# A target electron affinity among single layers

The task is to find which of 9 single layers has an electron affinity of 3.641 eV, within 0.100 eV. The electron affinity is calculated with PBE+D4 in CP2K 2026.2, one candidate at a time.

Previous calculations provide the band gap for all candidates. They are shown in the table that follows.

```
candidate	band gap (eV)
Bi2S3	1.46
AlBP2	1.75
AlB2N3	4.01
In2S3	1.74
Bi2TeSe2	0.88
Bi2Te3	1.02
Sb2Te3	0.76
Bi2Se3	0.95
Al2BN3	3.39
```

Among single layers, a larger band gap has mostly gone together with a smaller electron affinity in earlier results, and the search makes use of this.

1. The search starts with Sb2Te3. Its electron affinity is 4.238 eV.
2. Since the value is too high, the next candidate is Bi2S3, with a larger band gap of 1.46 eV. Its result is 4.566 eV.
3. Contrary to the rule of thumb, Bi2S3 lies further from the target. Evidently the band gap is not the whole story, and we continue. Since the value is too high, the next candidate is AlBP2, with a larger band gap of 1.75 eV. Its result is 3.683 eV.

This crystal is therefore the one we were looking for.